# The strain along [0001] under uniaxial stress that gives GaInP2 (P3m1) a chosen uniaxial stress

For GaInP2 (P3m1), the aim is to locate the strain along [0001] under uniaxial stress at which the uniaxial stress equals -1.154 GPa within 0.200 GPa. The runs below were done with LDA in VASP 6.6.1. For this question the available runs cover -1.6, -0.8, +0.8 and +1.6 % only.

The opening run is made at +1.6 % and comes out at 2.401 GPa. So far the result is too high. It is known that more stretching needs more tensile stress, so +0.8 % is the natural next step, and it gives 1.211 GPa. Taking a straight line through the previous two runs, the target falls at about -0.79 %, and the closest setting that can be used, -0.8 %, produces -1.234 GPa. The value is close enough to the target of -1.154 GPa, which ends the search after three runs.